This search looks for the thickness of a film with (100) faces at which the mean nearest-neighbour distance of PdF2 (P4_2/mnm) comes to 2.09 Å, within 0.01 Å, using PET-MAD-S 1.6 in UPET 0.3.1. We can run calculations only at 4.8, 7.2, 9.6 and 12 Å.

The first run, at 12 Å, gives 2.05 Å.

An extreme setting gives the first value, and that value is too low. The search therefore continues on the one remaining side with 7.2 Å, which returns 2.09 Å.

The target of 2.09 Å is met within the tolerance, so no further run is needed.